Task: among 12 crystals with the cubic perovskite structure, find one whose net spin moment per atom is 0.40 μB, within 0.02 μB. The net spin moment per atom comes from PBEsol calculations in the unnamed code, done one at a time.

Previous calculations provide the mean nearest-neighbour distance for all candidates:

| candidate | mean nearest-neighbour distance (Å) |
|---|---|
| KFeF3 | 2.212 |
| VAlO3 | 1.942 |
| KMnF3 | 2.254 |
| BaMnO3 | 2.101 |
| CaNiF3 | 2.188 |
| PrVO3 | 2.058 |
| PaBaO3 | 2.404 |
| RuBiO3 | 2.126 |
| CaRuO3 | 2.093 |
| LaCrO3 | 2.082 |
| TiBiO3 | 2.123 |
| BaFeO3 | 2.104 |

The search relies on a trend seen in earlier results for crystals with the cubic perovskite structure. Those with a larger mean nearest-neighbour distance mostly have a smaller net spin moment per atom.

The first calculation, for TiBiO3, gives 0.00 μB.

Since the value is too low, VAlO3 is chosen next for its smaller mean nearest-neighbour distance, 1.942 Å. It gives 0.40 μB.

This is the crystal the search was aiming for.